Here I looked for the biaxial strain in the (0001) plane that gives Si3N4 (P31c) a band gap of 4.142 eV, allowing a deviation of 0.030 eV. All runs used PBEsol in VASP. One thing to be aware of is that the setting cannot be varied freely. Runs are possible at 0, +1, +2 and +3 % and at no other values.

A first run at 0 % gives 4.541 eV.

Starting at an extreme setting has a useful consequence here: the value was too high, so every remaining candidate lies on the same side. The next run used +1 % and returned 4.349 eV.

Drawing a straight line through the last two results puts the target at roughly +2.1 %. The closest setting I could use is +2 %, and it gives 4.154 eV.

This is close enough to the target of 4.142 eV, and the search ends after three runs.